# Picking one of the crystals of space group Pm by its band gap

Take 10 crystals of space group Pm. We look for a band gap of 1.5 eV, with a tolerance of 0.1 eV. We calculate one crystal after another with MS2 in VASP 6.6.1. Before these calculations, the crystal structures had been relaxed. The method for that was PBEsol. The mean atomic mass is available for all candidates. Here are the values:

| candidate | mean atomic mass (u) |
|---|---|
| NiIrSiGe | 88 |
| ZrPt7Si5Ge3 | 113 |
| MgCd3Sn2O8 | 52 |
| Ti2NiPdSi4 | 47 |
| Ni2Pd2Si3Ge | 61 |
| Si3Ge3N8 | 30 |
| Zr3HfSi4 | 71 |
| Sn4TeSeS2 | 93 |
| MgCdCu4Si2Se8 | 67 |
| Si2GeN4 | 26 |

For crystals of space group Pm, a higher mean atomic mass mostly goes with a smaller band gap. That is what earlier results show. So it guides which candidate we pick.

The search begins with Ti2NiPdSi4. Its band gap is 0.0 eV. Below target. We go to Si2GeN4, with its lower mean atomic mass of 26 u, and get 3.9 eV. A linear estimate from the last two points says the mean atomic mass should be about 39 u. The closest remaining candidate is Si3Ge3N8, with 30 u. Its result is 3.6 eV. Here is where the search ends. The results so far, together with the rule we searched by, put the wanted crystal at a mean atomic mass between 30 u and 47 u. None of the untried candidates falls in that window. The closest we got was Ti2NiPdSi4, at 0.0 eV. That took three runs in total.